A search over the biaxial strain in the (010) plane for a chosen strain normal to the plane of PbZrO3 (Amm2)

For PbZrO3 (Amm2), the goal is a strain normal to the plane of -0.78 % within 0.08 %, and PET-OMat-S calculations in UPET are used to find the biaxial strain in the (010) plane that achieves it. Runs were possible at -1, -0.5, +0.5 and +1 % and at no other settings, which limits the question to these points.

We begin at +0.5 %, which yields -0.39 %.
The value so far was too high. Because a crystal that is stretched in a plane usually gets thinner across it, the next run used +1 %, which gave -0.78 %.
That is close enough to the target of -0.78 %, and the search is complete after two runs.